**Biaxial strain in the (001) plane needed for a chosen mean nearest-neighbour distance in W4Se7S (Pm)**

Question: at which biaxial strain in the (001) plane does the mean nearest-neighbour distance of W4Se7S (Pm) reach 2.5043 Å, within 0.0006 Å? We answer this with PBE+D3(BJ) calculations in VASP. Only the settings -1, -0.5, 0, +0.5 and +1 % are available for runs.

The first run, at 0 %, gives 2.5032 Å.
So far the result is too low. From physics, stretching a crystal usually moves its atoms apart. The next setting is chosen on the side this points to. +1 % gives 2.5092 Å.
The results at 0 % and +1 % bracket the target. We try +0.5 %, which lies in between. The result is 2.5062 Å.
No setting reaches the target of 2.5043 Å. The results for 0 % and +0.5 % lie on either side of it. Neither is within the tolerance. The closest is 0 %, with 2.5032 Å. A straight line between the two results reaches the target at about +0.18 %.